# Finding the thickness of a film with (110) faces at which HgTe (zinc blende) reaches a wanted minimum direct gap

At which thickness of a film with (110) faces does the minimum direct gap of HgTe (zinc blende) reach 0.935 eV, within 0.050 eV? We answer this with HSE06 calculations in VASP. The geometries used here come from earlier relaxations with PBE. Runs can be performed at 4.7, 7, 9.4 and 11.7 Å, but not at any intermediate setting.

Our first run is at 9.4 Å and gives 1.188 eV. That is above the target. A second run, at 11.7 Å, gives 0.903 eV and shows the direction. This lies within the tolerance, which completes the search.